At which biaxial strain in the (001) plane does the minimum direct gap of CaCrO4 (I4_1/amd) come to 2.29 eV, within 0.01 eV? This was determined from revPBE calculations in SIESTA. Within this study, runs can be made at -1.5, -0.75, 0, +0.75 and +1.5 % and at no other setting.

A first calculation at -0.75 % results in 2.31 eV. A second run at 0 %, made because the first value was too high and the direction not yet known, yields 2.33 eV. The linear estimate from the last two runs is about -1.50 %. Choosing the nearest setting, -1.5 %, gives 2.29 eV. The result agrees with the target of 2.29 eV within the tolerance, so the search stopped here.

All calculations from this search appear in the following table, in the order in which they were run.

| strain (%) | minimum direct gap (eV) |
|---|---|
| -0.75 | 2.31 |
| 0 | 2.33 |
| -1.5 | 2.29 |